## Tuning the density of SiO2 (P6_222) by pressure

This memo records a search for the pressure at which SiO2 (P6_222) reaches a density of 2.45 g/cm³, give or take 0.01 g/cm³. All runs use PBE+D3(BJ) in VASP 6.6.1. My runs are limited to 0, 2.5, 5 and 10 GPa.

My first setting was 0 GPa, which gives 2.40 g/cm³. The value so far is too low. Since pressure raises the density, I moved to 2.5 GPa, which gave 2.45 g/cm³. 2.5 GPa meets the target with 2.45 g/cm³, so the search ends after two runs.